At what biaxial strain in the (001) plane is the minimum direct gap of PbSe (rock salt) 0.65 eV, to within 0.01 eV? We find out with r2SCAN calculations in VASP. Runs are possible only at -1.6, -0.8, 0, +0.8 and +1.6 %.

At 0 %, the first result is 0.67 eV.

This exceeds the target, but one result cannot say which way to move. A second run at +0.8 % gives 0.71 eV.

The last step went the wrong way, so the next run lies on the other side, at -0.8 %. It gives 0.62 eV.

The search ends without a match. The target of 0.65 eV lies between the results for -0.8 % and 0 %, two neighbouring settings, yet both miss by more than the tolerance. 0 % comes closest and gives 0.67 eV. Linear interpolation puts the target at about -0.32 %.

The following table gives every run, in the order it was made.

| strain (%) | minimum direct gap (eV) |
|---|---|
| 0 | 0.67 |
| 0.8 | 0.71 |
| -0.8 | 0.62 |